For a set of 10 crystals that contain caesium, a candidate with a volume per atom of 55.490 Å³, within 0.700 Å³, was sought. The calculations were performed with SIESTA and WC, one candidate at a time.

For each candidate, the mean atomic mass is already known and is given in the table below.

| candidate | mean atomic mass (u) |
|---|---|
| Cs2IBr (Heusler) | 118.2 |
| Cs3GaCl6 (Fm-3m) | 68.1 |
| Cs2AgSbCl6 (Fm-3m) | 70.8 |
| CsKICl (P4/mmm) | 83.6 |
| Cs2PtCl6 (Fm-3m) | 74.8 |
| Cs2AgSbI6 (P4/mmm) | 125.7 |
| CsI (rock salt) | 129.9 |
| CsSnF3 (cubic perovskite) | 61.7 |
| CsPbBr2Cl (P4/mmm) | 107.1 |
| Cs2KGaCl6 (F-43m) | 58.7 |

Candidates were selected with the help of earlier results for crystals that contain caesium, which show that a higher mean atomic mass mostly coincides with a larger volume per atom.

Initially, Cs2AgSbI6 was calculated, and its volume per atom was found to be 42.831 Å³. Since the value fell short of the target, CsI, with a higher mean atomic mass of 129.9 u, was calculated next, yielding 55.278 Å³. This crystal matches the target of 55.490 Å³ within the tolerance and was accordingly taken as the result of the search.